### Screening crystals that contain lead for a target minimum direct gap

Which of these 15 crystals that contain lead comes to a minimum direct gap of 3.31 eV within 0.20 eV? Candidates are taken one at a time, with HSE06 calculations in the unnamed plane-wave code. The table below gives the volume per atom of every candidate, taken from earlier calculations.

```json
[
  {"candidate": "BaPb3O4 (I4mm)", "volume per atom (Å³)": 22.684},
  {"candidate": "MgCdPb2N4 (I-4)", "volume per atom (Å³)": 15.840},
  {"candidate": "MgSn2Pb2Se5 (Imm2)", "volume per atom (Å³)": 26.935},
  {"candidate": "ScTaPb2O6 (Fm-3m)", "volume per atom (Å³)": 13.396},
  {"candidate": "PbSeS (P4/mbm)", "volume per atom (Å³)": 25.419},
  {"candidate": "CaHf2PbO6 (Imm2)", "volume per atom (Å³)": 13.404},
  {"candidate": "ScTaPb2O6 (I4/m)", "volume per atom (Å³)": 13.305},
  {"candidate": "HgPbS2 (P-4m2)", "volume per atom (Å³)": 30.632},
  {"candidate": "PbO (rock salt)", "volume per atom (Å³)": 17.599},
  {"candidate": "GePb3O4 (I4mm)", "volume per atom (Å³)": 19.890},
  {"candidate": "BaSrPb2O6 (Imm2)", "volume per atom (Å³)": 15.101},
  {"candidate": "BaHf2PbO6 (Imm2)", "volume per atom (Å³)": 14.473},
  {"candidate": "SrHf2PbO6 (Imm2)", "volume per atom (Å³)": 13.812},
  {"candidate": "SrPbO2 (P-3m1)", "volume per atom (Å³)": 17.190},
  {"candidate": "SnPb6S7 (R-3m)", "volume per atom (Å³)": 26.288}
]
```

Previous results suggest that, for crystals that contain lead, the minimum direct gap is mostly smaller where the volume per atom is larger. Candidates are picked with this in mind.

First up is PbO, which gives 0.17 eV. As the result is below the target, the next candidate should have a smaller volume per atom. ScTaPb2O6 (I4/m), at 13.305 Å³, comes out at 3.48 eV. ScTaPb2O6 (I4/m) gives 3.48 eV, close enough to 3.31 eV. Search closed after two runs.